### Crystals that contain sodium screened for maximum zone-centre phonon frequency without LO shift

To identify a crystal with a maximum zone-centre phonon frequency without LO shift of 638 cm⁻¹ (tolerance 20 cm⁻¹) among 12 crystals that contain sodium, candidates were calculated sequentially with MACE-MPA-0 in MACE. Values of bulk modulus for each candidate, from earlier calculations, are listed below.

```
candidate   structure  bulk modulus (GPa)
Cs2NaLaCl6     P4/mmm                  16
Cs2NaCuO2        C2/m                  15
Na2BeSiO4          Pc                  89
NaTe2O6         Fd-3m                  83
NaBiO3            R3c                  86
Na2SnO3          Cmcm                  53
NaScMn4As4       C2/m                  68
NaLaZr2O6        Cmmm                 149
KNaTaNbO6          R3                  65
NaCu3SO           R3m                  45
Na6CdSn2         C2/m                  17
NaMg14Ta        P-6m2                  39
```

Earlier results for crystals that contain sodium show that those with a higher bulk modulus mostly have a higher maximum zone-centre phonon frequency without LO shift. This guides the choice of candidates.

The search starts with KNaTaNbO6, which gives 768 cm⁻¹. Too high. Moving to a lower bulk modulus, the next run is NaCu3SO (bulk modulus 45 GPa), with a result of 560 cm⁻¹. The linear estimate is a bulk modulus of about 52 GPa. Among the candidates not yet calculated, Na2SnO3 is closest with 53 GPa. It gives 642 cm⁻¹. The result matches the target, which identifies this crystal as the one sought and ends the search.